For Mg2In2O5 (P6_3/mmc), we search for the biaxial strain in the (11-20) plane that gives a volume per atom of 13.25 Å³, within 0.03 Å³. Each run uses PBE in VASP. The workflow accepts only -2, -1, 0, +1 and +2 % as settings, so the answer has to come from this list.

The first run, at +1 %, gives 13.52 Å³. With the value too high, we turn to −1 %, because stretching a crystal usually gives it more volume. This run gives 13.26 Å³. With this result inside the tolerance, the search is complete.